Target: a strain normal to the plane of -2.435 % for Hf2TiMoSi2 (P2_1/m), with a tolerance of 0.300 %. We vary the biaxial strain in the (010) plane and calculate each case with MACE-MPA-0 in MACE 0.3.16. The available runs are at -2.4, -1.2, +1.2 and +2.4 % only.

The first calculation is at -1.2 %, and it gives 1.453 %. So far the result is too high. The physics helps here: a crystal that is stretched in a plane usually gets thinner across it. Following that, we run +2.4 % and obtain -2.460 %. That lands within the tolerance around the target -2.435 %, and we stop.